For GeSnS4 (I-4), I look for the share of S replaced by Te that brings the density to 5.526 g/cm³, with a tolerance of 0.100 g/cm³. Each run is a PET-MAD-S 1.6+D3(BJ) calculation in UPET. The settings at which I am able to carry out runs are 0, 25, 50, 75 and 100 %.

The first run, at 75 %, gives 5.159 g/cm³.

The value is too low. With only one run I cannot tell in which direction to move, so I try 100 % next and obtain 5.552 g/cm³.

This result lies within the tolerance of the target value, so no further run is needed.

Between the runs, an interpolation places exactly 5.526 g/cm³ at roughly 98.3 %.